Goal: a mean nearest-neighbour distance of 2.412 Å for PdPt3Si4 (P-1), within 0.001 Å, by choosing the strain along [100] under uniaxial stress. Method: r2SCAN, run in the unnamed code. Only the settings -4.5, -3, -1.5 and 0 % are open to us.

The search starts at 0 %, which gives 2.421 Å. At this point the value is too high. A known fact helps here: stretching a crystal usually moves its atoms apart. It points the search toward -1.5 %. The value for -1.5 % is 2.418 Å. Draw a straight line through the last two results. It meets the target near -4.5 %. We run the nearest setting, -4.5 %, and get 2.406 Å. The last two runs define a straight line. That line hits the target at roughly -3.0 %. The run at -3 %, the nearest setting, gives 2.412 Å. This meets the target within the tolerance. The search took four runs.